At what strain along [001] under uniaxial stress does the density of TiRu (CsCl type) reach 8.76 g/cm³, within 0.01 g/cm³? This is determined by calculations with PBEsol in Quantum ESPRESSO. The runs are restricted to the settings 0, +1, +2 and +3 %. Intermediate values cannot be computed.

The search begins at +3 %, with a result of 8.63 g/cm³. The value obtained is too low. Physically, stretching a crystal usually lowers its density. The search accordingly proceeds to +2 %, with a result of 8.67 g/cm³. A straight line through the last two runs reaches the target at about -0.3 %. The nearest setting available is 0 %, which gives 8.76 g/cm³. This agrees with the target of 8.76 g/cm³ within the tolerance. The search stops.